For AlAs (rock salt), what share of As replaced by P gives a density of 4.581 g/cm³ within 0.080 g/cm³? Calculations with r2SCAN, done in GPAW, will tell us. Keep in mind that the search is limited to the settings 0, 25, 50, 75 and 100 %, because runs can only be carried out at these.

To start, we try 50 %, which gives 3.860 g/cm³. The result lies below the target, but from a single run the right direction is unknown. A run at 25 % gives 4.261 g/cm³. A linear estimate from the last two runs puts the target at roughly 5 %. The nearest setting available is 0 %, and the run there yields 4.635 g/cm³. That is close enough to the target of 4.581 g/cm³, and no further runs were needed. In total the search took three runs.